The task was to find the thickness of a film with (11-20) faces that brought the minimum direct gap of ZnSe (R3m) to 2.59 eV, within 0.03 eV. Calculations were done with PBEsol in the unnamed code. The search was limited to the settings for which runs were possible, namely 4, 6, 8 and 10 Å.

We started at 8 Å, which gave 2.04 eV. As the value was too low and the direction unclear, we made a second run at 10 Å. The result was 1.90 eV. Since the step had gone in the wrong direction, we tried 4 Å on the other side and obtained 2.59 eV. That result lay close enough to the target of 2.59 eV, so no further runs were made.